## Choosing the pressure that gives WMoO6 (P4mm) its target volume per atom

Task: determine the pressure for which the volume per atom of WMoO6 (P4mm) equals 14.0 Å³ to within 0.1 Å³, using PBE calculations in GPAW. The available settings are 0, 3, 6 and 9 GPa. Runs cannot be performed anywhere else.

We start at 0 GPa and obtain 14.4 Å³. The current result is too high. Given that pressure lowers the volume per atom, 3 GPa is the sensible next choice, and it yields 14.0 Å³. This is within the tolerance of the target, so the search ends here.